This entry finds the shear strain between [0001] and [1-100] at which the mean nearest-neighbour distance of Co3Ge2S2 (R-3m) reaches 2.2435 Å, within 0.0007 Å. Calculations with PBEsol in GPAW 26.7.0 supply each value. Runs are possible at 0, +2.25, +4.5 and +6.75 % only.

The first run, at +2.25 %, gives 2.2385 Å. That falls short of the target. To learn which way to go, a second run at +4.5 % follows and returns 2.2336 Å. By a linear estimate from the last two runs, the target lies at about 0.0 %. At the nearest setting, 0 %, the result is 2.2435 Å. This result is close enough to 2.2435 Å, and the search ends after three runs.